### Finding the biaxial strain in the (0001) plane that gives Ta3ReS8 (P-6m2) a target density

This work finds, by r2SCAN+D3(BJ) calculations with VASP 6.6.1, the biaxial strain in the (0001) plane for which the density of Ta3ReS8 (P-6m2) equals 6.775 g/cm³ to within 0.030 g/cm³. Within this study, simulations are restricted to 0, +1.5, +3 and +4.5 %.

We start at 0 % and obtain 7.144 g/cm³. Because stretching a crystal usually lowers its density, a result that is too high points to +1.5 % as the next setting. This run gives 6.953 g/cm³. Following a straight line through the latest pair of runs points to roughly +2.9 %. The calculation at +3 % returns 6.774 g/cm³. This value is within the tolerance, and the search stops here after three runs.